At which strain along [0001] under uniaxial stress does the density of AlGaInN3 (P3m1) reach 5.60 g/cm³, within 0.01 g/cm³? PBEsol calculations in Quantum ESPRESSO are used to find out. Runs are available only at -2.4, -1.2, 0, +1.2 and +2.4 %.

We begin at 0 % and obtain 5.67 g/cm³. The current value is too high, and stretching a crystal usually lowers its density. This points to +1.2 % as the next setting. It gives 5.64 g/cm³.

A straight line through the last two runs reaches the target at about +2.8 %. The nearest available setting, +2.4 %, gives 5.60 g/cm³. This is within the tolerance, and the search ends.

The runs described above are summarized below in chronological order.

| strain (%) | density (g/cm³) |
|---|---|
| 0 | 5.67 |
| 1.2 | 5.64 |
| 2.4 | 5.60 |